### Finding the pressure at which RbZr2InO6 (I-42m) reaches a given minimum direct gap

The question is at which pressure the minimum direct gap of RbZr2InO6 (I-42m) reaches 1.845 eV, within 0.009 eV. I answered it with PBE calculations in FLEUR MaX-R8.1. We can only run the calculations at 0, 2, 4 and 6 GPa.

At 2 GPa, the first run gives 1.733 eV. Too low. One point does not tell which way to move, so the next run is at 0 GPa and gives 1.674 eV.

The linear estimate from the last two runs is about 5.8 GPa. The closest setting available is 6 GPa, giving 1.849 eV. This meets the target of 1.845 eV within the tolerance, and the search stops after three runs.